At which pressure does the density of Zn5Se2S3 (R3m) reach 4.86 g/cm³, within 0.01 g/cm³? We answer this with PBEsol calculations in Quantum ESPRESSO. We pick the answer from 0, 1, 2 and 3 GPa, because those are the only settings we can run.

The first run, at 3 GPa, gives 4.91 g/cm³.

So far the result is too high. We know that pressure raises the density, so the next run uses 1 GPa and gives 4.79 g/cm³.

A straight line through the last two runs reaches the target at about 2.2 GPa. The nearest available setting is 2 GPa, which gives 4.86 g/cm³.

That is within the tolerance, so no further runs are needed.